### Biaxial strain in the (0001) plane required for a target volume per atom in NaYAsBr (R3m)

NaYAsBr (R3m): the biaxial strain in the (0001) plane is sought at which the volume per atom equals 27.08 Å³ within 0.09 Å³. Runs use PET-OMAD-S in UPET. Runs are available only at -2, -1, 0, +1 and +2 %.

The search begins at +1 %, with a result of 26.82 Å³. Stretching a crystal usually gives it more volume. With the value too low, the next run uses +2 % and gives 27.25 Å³. Result: no suitable setting. The target, 27.08 Å³, is bracketed by +1 % and +2 %, which are adjacent among the available settings. Neither is within tolerance. The nearest value, 27.25 Å³, comes from +2 %. Interpolating linearly gives about +1.6 %.